Finding a crystal with a given density of states near the Fermi level among crystals that contain iridium

The question is which of 10 crystals that contain iridium has a density of states near the Fermi level of 1.08 states/eV per atom within 0.04 states/eV per atom. To answer it, we calculate the density of states near the Fermi level with PW91 in SIESTA, taking the candidates one by one. The geometries entering these calculations come from a prior relaxation with PBEsol. For each candidate the mean atomic mass is already known, as the following table shows.

```
candidate   structure  mean atomic mass (u)
CoIr2Si6       I4/mmm                    68
Cu6PtIr3        P-6m2                   115
NiPtIr2Si4         Pm                    94
CuIr             R-3m                   128
CuIr             C2/m                   128
ZrIrSi3          I4mm                    74
CaIrSi3          I4mm                    63
LaIrSi3          I4mm                    83
PtIrSiGe       Pmn2_1                   122
CoIr2Ru3        P-3m1                   124
```

Since earlier results for crystals that contain iridium mostly pair a higher mean atomic mass with a higher density of states near the Fermi level, we can use the mean atomic mass to steer the search among these candidates.

Our first choice is CoIr2Si6, for which we obtain 0.35 states/eV per atom. Since the value is too low, the search turns to a higher mean atomic mass, choosing Cu6PtIr3 (115 u). It gives 0.92 states/eV per atom. As the last result is too low, we pick CoIr2Ru3, whose mean atomic mass of 124 u is higher, and find 1.06 states/eV per atom. This crystal thus meets the target of 1.08 states/eV per atom within the tolerance, and the search is complete after three runs.